## Finding one of the crystals of space group P4/nmm with the wanted effective hole mass

We set out to find which of 8 crystals of space group P4/nmm has an effective hole mass of 0.16 mₑ, within 0.01 mₑ, calculating the effective hole mass with PBEsol in the unnamed code for one candidate at a time. Earlier calculations have already given the band gap for every candidate, and these values are collected in the following table.

```json
[
  {"candidate": "YCuSO", "band gap (eV)": 1.55},
  {"candidate": "ZrSO", "band gap (eV)": 0.59},
  {"candidate": "YCuSeO", "band gap (eV)": 1.32},
  {"candidate": "ScInN2", "band gap (eV)": 0.41},
  {"candidate": "CaLiBi", "band gap (eV)": 0.68},
  {"candidate": "KAgTe", "band gap (eV)": 0.73},
  {"candidate": "NaAgTe", "band gap (eV)": 0.38},
  {"candidate": "CaMgBiF", "band gap (eV)": 0.64}
]
```

For crystals of space group P4/nmm, previous results indicate that the effective hole mass tends to be larger where the band gap is larger, and the choice of the next candidate followed this trend. The first candidate was ZrSO, whose effective hole mass came out as 0.46 mₑ. With the value above the target, we moved to NaAgTe, whose band gap of 0.38 eV is smaller, and found 0.16 mₑ. The search therefore stopped with this crystal as the one being looked for.